Searching among crystals that contain carbon for a target elastic constant C33

This section identifies a crystal among 10 crystals that contain carbon whose elastic constant C33 equals 426.7 GPa within 10.0 GPa. Each candidate is calculated in turn with LDA in SIESTA. For each candidate, the formation energy is known from earlier calculations, as the following table shows.

| candidate | structure | formation energy (eV/atom) |
|---|---|---|
| GePbC2 | P-4m2 | 1.1029 |
| ZrMoCN | R3m | -1.0854 |
| SnPbC2 | P-4m2 | 1.2048 |
| CaAs2C | R-3m | 0.3356 |
| ZrSiC2 | P-6m2 | 0.4506 |
| Zr2PC | P4/mmm | -0.9893 |
| CuTeCN | P6_3mc | 0.4917 |
| Ge3C | P-4m2 | 0.5639 |
| In2CN | R-3m | 0.6711 |
| TaSiC2 | R3m | 0.0793 |

The choice of candidates follows a trend seen in earlier results for crystals that contain carbon. In these, a higher formation energy usually comes with a lower elastic constant C33.

We start with Ge3C and obtain an elastic constant C33 of 188.3 GPa.

The result lies below the target, which points to Zr2PC with its lower formation energy of -0.9893 eV/atom. It yields 460.6 GPa.

To bring the value down, we move to TaSiC2, which has a higher formation energy (0.0793 eV/atom). Its result is 428.8 GPa.

The crystal thus meets the target of 426.7 GPa, and no further candidate is needed.